Finding the biaxial strain in the (001) plane that gives CoNi3Si8 (Cmmm) its target volume per atom

At which biaxial strain in the (001) plane does the volume per atom of CoNi3Si8 (Cmmm) hit 13.40 Å³, within 0.01 Å³? We find out by running MACE-MPA-0 calculations in MACE 0.3.16. The choice is restricted to the settings we can actually run, which are -0.5, 0, +0.5 and +1 %.

The first run, at 0 %, gives 13.27 Å³. So far the result is too low. We know that stretching a crystal usually gives it more volume, so that points to +0.5 % as the next setting. It gives 13.34 Å³. From the last two runs, a linear estimate lands at about +0.93 %. The closest setting we can use is +1 %. Result: 13.40 Å³. The search ends here, since this is within the tolerance. Total: three runs.